Setting the band gap of Si5Ge6Sn (C2) by adjusting the strain along [010] under uniaxial stress

Using PBE in CP2K 2026.2, we look for the strain along [010] under uniaxial stress that brings the band gap of Si5Ge6Sn (C2) to 0.414 eV, within 0.009 eV. Only the settings 0, +1, +2 and +3 % are available for runs.

Starting at 0 %, the result is 0.464 eV. With the first run at the end of the available range and its result too high, the search can only move one way. Next is +1 %, which gives 0.414 eV. That is within the tolerance, and the search is complete.